**Locating the biaxial strain in the (0001) plane that gives Lu2Zn17 (R-3m) a chosen volume per atom**

Calculations with PBEsol, run in the unnamed code, are used to find the biaxial strain in the (0001) plane at which Lu2Zn17 (R-3m) has a volume per atom of 14.98 Å³ to within 0.04 Å³. No settings other than 0, +0.8, +1.6 and +2.4 % are available for calculation.

The first run, at 0 %, gives 14.92 Å³. With the result too low and given that stretching a crystal usually gives it more volume, the search moves to +0.8 %: 15.10 Å³. Neither 0 % nor +0.8 %, adjacent among the available settings, lands within the tolerance of the target value, though 14.98 Å³ lies between their results. Closest: 0 %, giving 14.92 Å³. Interpolating linearly gives roughly +0.27 %.